The target is a band gap of 0.49 eV for GeSiC2 (R3m). A deviation of up to 0.02 eV is acceptable. We change the biaxial strain in the (0001) plane and calculate with PBEsol in Quantum ESPRESSO 7.5. Keep in mind that only a few settings are available. They are 0, +1, +2 and +3 %.

Let us start with 0 %. The result is 0.23 eV. A result that is too low at the outermost setting leaves only one direction open. The subsequent run therefore used +1 %, for which the value was 0.37 eV. A linear estimate from the last two runs points to about +1.9 %. We cannot use that exact value. The closest setting is +2 %, and it gives 0.49 eV. This result is within the tolerance. No more runs are needed.

For reference, the following table collects all the runs in the order we made them.

```
strain (%)  band gap (eV)
0                    0.23
1                    0.37
2                    0.49
```